## The density of states near the Fermi level across crystals that contain lanthanum and the search for a target value

Using PBEsol in GPAW 26.7.0, we calculate the density of states near the Fermi level of 13 crystals that contain lanthanum one by one until one reaches 0.641 states/eV per atom within 0.020 states/eV per atom. Previous calculations supply the mean nearest-neighbour distance for each candidate, listed here.

| candidate | structure | mean nearest-neighbour distance (Å) |
|---|---|---|
| LaMnGa2 | P4/mmm | 2.7887 |
| LaCu2Si2 | I4/mmm | 2.5574 |
| LaSe | rock salt | 3.0113 |
| LaZnGaPt | R3m | 2.6863 |
| LaZn2 | P6/mmm | 2.8333 |
| LaVO3 | Imma | 2.0589 |
| La2VCuO6 | P4/mmm | 2.0466 |
| LaGaNi4 | P-6m2 | 2.5004 |
| LaMnO3 | cubic perovskite | 2.0845 |
| KLaIrO4 | I4mm | 2.1008 |
| LaTiSi2 | Pmn2_1 | 2.6148 |
| LaS | rock salt | 2.9044 |
| La2TiCuS6 | Fm-3m | 2.4911 |

Earlier results for crystals that contain lanthanum show that those with a larger mean nearest-neighbour distance mostly have a higher density of states near the Fermi level. This guides the choice of candidates.

1. Our first calculation, on LaMnO3, returns 0.242 states/eV per atom.
2. Since the value lies below the target, we choose a larger mean nearest-neighbour distance and calculate LaMnGa2 (2.7887 Å), which gives 0.846 states/eV per atom.
3. A linear estimate from the last two results suggests a mean nearest-neighbour distance of about 2.5497 Å. Among those left, LaCu2Si2 is nearest, at 2.5574 Å. Its result is 0.279 states/eV per atom.
4. A linear estimate from the last two results suggests a mean nearest-neighbour distance of about 2.7051 Å. Among those left, LaZnGaPt is closest with 2.6863 Å. Its result is 0.628 states/eV per atom.

That matches the target of 0.641 states/eV per atom, and the search stops after four runs.